Target: a maximum atomic spin moment of 2.62 μB, within 0.10 μB, from a pool of 16 crystals that contain palladium. Each run covers one candidate, using PBEsol in VASP. Before these calculations, the crystal structures were relaxed with PBE. Known values of the density of states near the Fermi level, taken from earlier calculations, are given for all candidates in the table.

| candidate | structure | DOS within 0.2 eV of the Fermi level (states/eV per atom) |
|---|---|---|
| Fe3CoNiPd | Amm2 | 0.890 |
| Fe7Pd | Cmmm | 0.930 |
| Fe4Co3Pd | Cmmm | 1.021 |
| Ni2PdPt | Pmmm | 1.556 |
| Ni3Pd | Fm-3m | 1.648 |
| CoPd | P3m1 | 1.061 |
| FeCoPd | I4mm | 0.850 |
| NiPd | R-3m | 1.680 |
| FeNiPdPt | Pmmm | 0.891 |
| Fe3Co2Pd | P4/mmm | 0.710 |
| Co2Pd4SiGe2 | Pm | 0.610 |
| CoPdPtRu | Pmmm | 1.527 |
| Ni2Pd2Pt3 | R3m | 1.688 |
| Fe3Co2Pd | Cmmm | 1.031 |
| MnPdGe | P-62m | 0.321 |
| FeNi3PdPt3 | P-4m2 | 1.011 |

Earlier results for crystals that contain palladium show that those with a higher density of states near the Fermi level mostly have a smaller maximum atomic spin moment. This guides the choice of candidates.

Starting from NiPd, the calculated maximum atomic spin moment is 0.81 μB. Below target, so we choose a lower density of states near the Fermi level. Fe7Pd (0.930 states/eV per atom) gives 2.69 μB. This crystal is the one sought, so the search ends after two runs.